# Strain along [1-100] under uniaxial stress as a control parameter for the volume per atom of ZnHg3Se2S2 (P3m1)

For ZnHg3Se2S2 (P3m1), the strain along [1-100] under uniaxial stress is sought at which the volume per atom comes to 25.436 Å³, with a tolerance of 0.005 Å³. Each run is a PBEsol calculation in Quantum ESPRESSO. Calculations are available only at -0.5, 0, +0.5 and +1 %.

Beginning at 0 %, the calculation returns 25.471 Å³. It is known that stretching a crystal usually gives it more volume. Given a result that is too high, the search continued with -0.5 %, which gave 25.437 Å³. The result is close enough to 25.436 Å³ to lie within the tolerance, so the search stops here.